Which of the 9 zinc vacancies has a defect formation energy of 2.5 eV, within 0.1 eV, is found by calculating candidates in turn with PET-MAD-S 1.6+D3(BJ) in UPET.

From earlier calculations, the outward shift of the neighbours of every candidate is known. The values are:

```
candidate   crystal structure                                                               defect  mean outward shift of neighbours (Å)
ZnTe                     Imm2  Zn vacancy, −3% biaxial strain in the (110) plane, cell of 31 atoms                                 −0.20
NaScZn4As4               P2/m                           Zn vacancy (7-fold site), cell of 29 atoms                                 −0.11
ZnCd2HgS4                P3m1                                         Zn vacancy, cell of 31 atoms                                 −0.03
ZnHgSeS                  P3m1                  Zn vacancy (next to 3 S and 1 Se), cell of 31 atoms                                 −0.03
ZnCdTe2                    Cm                           Zn vacancy (site 1 of 2), cell of 31 atoms                                 −0.17
Zn6SeS5                  P3m1                           Zn vacancy (site 6 of 6), cell of 35 atoms                                 −0.05
Zn2BeTeS2                Imm2                           Zn vacancy (next to 4 S), cell of 29 atoms                                 −0.06
Zn2SiGeAs4                I-4                           Zn vacancy (site 1 of 2), cell of 39 atoms                                 −0.23
MgZn6Te7                  R3m                           Zn vacancy (site 6 of 6), cell of 41 atoms                                 −0.15
```

The choice is guided by earlier results for zinc vacancies: in these, a larger outward shift of the neighbours mostly comes with a higher defect formation energy. First candidate: the Zn vacancy in Zn6SeS5, with 4.7 eV. Too high, so a smaller outward shift of the neighbours is chosen: the Zn vacancy in ZnTe, at −0.20 Å. Result: 1.3 eV. Fitting a straight line to the last two results gives an outward shift of the neighbours of roughly −0.15 Å. Of those left, the Zn vacancy in MgZn6Te7 (−0.15 Å) is nearest, and its value is 2.5 eV. The result is within the tolerance, so this is the crystal that was looked for.